### Finding a crystal with a chosen elastic constant C33 among crystals of three elements

The question is which of 15 crystals of three elements has an elastic constant C33 of 339.0 GPa, within 9.0 GPa. The elastic constant C33 is calculated with PET-MAD-S 1.6 in UPET, one candidate at a time. Earlier calculations give the following volumes per atom for the candidates:

```
candidate         volume per atom (Å³)
GaAuSe2 (P3m1)                    25.5
Li4AsF (R-3m)                     13.2
ZnCdTe2 (P-4m2)                   31.7
Lu2InN3 (I4/mmm)                  13.0
Lu2AlAs3 (P-6m2)                  21.8
Cs2IF (P4/mbm)                    40.9
NaMgAs (P4/nmm)                   22.7
ZnHg4Se5 (R3m)                    28.3
Hf3W3Sb2 (R32)                    18.6
Ga3P2N (P3m1)                     17.2
ZnPb3Se4 (R-3m)                   26.5
KBa6Sc (P-6m2)                    55.6
Hf3PtS8 (R-3m)                    22.3
LiIn2Ag2 (R-3m)                   19.3
LaTeF (P6_3mc)                    28.2
```

Earlier results for crystals of three elements show that those with a larger volume per atom mostly have a lower elastic constant C33. That is a useful guide when choosing the next candidate.

Starting with GaAuSe2, the result is 66.5 GPa. The result is below the target, so I moved to a crystal with a smaller volume per atom, namely Lu2InN3 (13.0 Å³). That gives 333.1 GPa. So this crystal is the one, found after two runs.